The question here is which of 15 crystals of space group R-3m has a formation energy of -2.20 eV/atom, within 0.20 eV/atom. We calculate the formation energy for one candidate at a time with r2SCAN in VASP. Here is the mean nearest-neighbour distance of each candidate, taken from earlier calculations.

```
candidate,mean nearest-neighbour distance (Å)
Zr2AlRh4As,2.636
LiMoC2,2.151
Ba2SrNb2O8,2.008
LaAgO2,2.137
Sr3Tc2O8,1.966
ScAlSiO,2.112
AlIn3N4,2.237
AuIrSe2,2.439
Zr2AlRh4Sb,2.649
Zr2AlRh4Bi,2.644
Zr3HfO8,2.191
Y4Hf3SnO14,2.110
GaIn3N4,2.263
CaCN2,1.539
Bi2S3,2.753
```

Among crystals of space group R-3m, a larger mean nearest-neighbour distance has mostly gone together with a higher formation energy in earlier results, which helps guide the choice here. First up is Zr2AlRh4As, with a formation energy of -0.85 eV/atom. That is too high. The next candidate, GaIn3N4, has a smaller mean nearest-neighbour distance (2.263 Å) and gives 0.03 eV/atom. For GaIn3N4, the value went the wrong way despite the rule of thumb. Clearly the mean nearest-neighbour distance does not tell the whole story, but we keep going. To bring the value down, we choose a crystal with a smaller mean nearest-neighbour distance, namely Sr3Tc2O8 (1.966 Å). The result is -2.30 eV/atom. This crystal meets the target of -2.20 eV/atom within the tolerance, and the search ends.